Target lattice parameter a for Cu3SbS4 (I-42m): scan of pressure

At which pressure does the lattice parameter a of Cu3SbS4 (I-42m) reach 5.2436 Å within 0.0100 Å? Determined by calculations with PBEsol in CP2K 2026.2. Only the settings 0, 4, 8 and 12 GPa are available for runs.

At 0 GPa the value is 5.3914 Å. As pressure usually shortens the lattice parameters, a value that is too high points to 8 GPa. That run gives 5.2450 Å. The search is complete after two runs, as this result lies within tolerance.